Using r2SCAN in VASP 6.6.1, we look for the biaxial strain in the (110) plane that gives K2NaAlF6 (Fm-3m) a band gap of 7.830 eV, within 0.020 eV. The geometry of each crystal comes from an earlier relaxation with PBEsol, which is a different method from the one used here. We are restricted to the settings 0, +1, +2 and +3 %, since these are the only ones for which calculations can be run.

Starting at 0 %, we find 8.113 eV.

The first run used a setting at one end of the available range, and its value came out too high. Only the settings on one side of it therefore remain, and the next is +1 %, which gives 8.010 eV.

A linear estimate from the last two runs places the target near +2.7 %. We take the nearest available setting, +3 %, and obtain 7.789 eV.

The results at +1 % and +3 % now bracket the target. A run at +2 %, between them, gives 7.901 eV.

Here the search finds no suitable setting. The target of 7.830 eV falls between the results for +2 % and +3 %, yet both miss it by more than the tolerance. The best available choice is +3 %, with 7.789 eV. Linear interpolation between the two results suggests the target would be met at about +2.6 %.